The question here is at which share of C replaced by B the density of NbV2C3 (P-3m1) reaches 5.9 g/cm³, within 0.1 g/cm³. We answer it with calculations using r2SCAN in the unnamed plane-wave code. Results can be looked up for the settings 0, 33.3, 66.7 and 100 %, but not for any intermediate setting.

At 0 %, the first run gives 6.6 g/cm³. With the first run at the edge of the range and its value too high, there is just one direction left. We continue with 33.3 % and obtain 6.4 g/cm³. We are closer but not yet there, so the next run goes further, to 66.7 %, and gives 6.2 g/cm³. The value moved toward the target, though not far enough. A run further on, at 100 %, gives 5.9 g/cm³. That is close enough to the target of 5.9 g/cm³, and the search ends after four runs.